## Setting the biaxial strain in the (110) plane to obtain a given density for SiGe (zinc blende)

Calculations with PBEsol in Quantum ESPRESSO locate the biaxial strain in the (110) plane at which the density of SiGe (zinc blende) comes to 3.871 g/cm³, accepting a deviation of 0.010 g/cm³. We compute this quantity only at 0, +1.2, +2.4 and +3.6 %.

At +3.6 %, the calculation yields 3.721 g/cm³.

Because stretching a crystal usually lowers its density and the present value is too low, we choose +1.2 % as the next setting. It gives 3.867 g/cm³.

This result lies within the tolerance, and the search ends.